Here the question was which of 11 lithium-doped crystals reaches a substitution energy of 0.338 eV, to within 0.040 eV. The candidates were done one after another with PBE in VASP 6.6.1.

Earlier calculations give the change in volume per atom for every candidate, listed here:

\begin{tabular}{lrrr}
\hline
candidate & crystal structure & defect & change in volume (\%) \\
\hline
Al2NiCu2Ag & P4mm & Li-doped, cell of 24 atoms & 0.690 \\
ZnCd2Te3 & P3m1 & Li-doped, cell of 24 atoms & -0.126 \\
BaNaPdH3 & P6\_3/mmc & Li-doped, cell of 36 atoms & -1.833 \\
Cu & fcc & Li-doped, cell of 27 atoms & 0.053 \\
Zn2CdO3 & P3m1 & Li-doped, cell of 36 atoms & -0.421 \\
NaBiO3 & R-3 & Li-doped, cell of 30 atoms & -2.008 \\
ZnHgC2O6 & R-3 & Li-doped, cell of 40 atoms & -2.228 \\
ZnCdTe2 & P3m1 & Li-doped, cell of 36 atoms & -0.066 \\
Mg4SiGeO8 & P3m1 & Li-doped, cell of 28 atoms & 2.259 \\
Mg4SiGe & P4/mmm & Li-doped, cell of 24 atoms & -0.464 \\
LaZn & CsCl type & Li-doped, cell of 32 atoms & 0.490 \\
\hline
\end{tabular}

Among lithium-doped crystals, a larger change in volume per atom has mostly gone with a higher substitution energy in earlier results. I used that to guide the choice.

For the first run I took Li-doped Mg4SiGe, and the result is 0.063 eV. Too low, so the next choice is a crystal whose change in volume per atom is larger. That is Li-doped ZnCdTe2, at -0.066 %, and it comes out at -0.265 eV. Against expectation, the result for Li-doped ZnCdTe2 is further from the target. The change in volume per atom is evidently not the whole story, so the search continues. Since the value falls short, the next candidate is Li-doped Al2NiCu2Ag, whose change in volume per atom of 0.690 % is larger. The result is 0.355 eV. That is close enough to 0.338 eV, so the search stops with this crystal.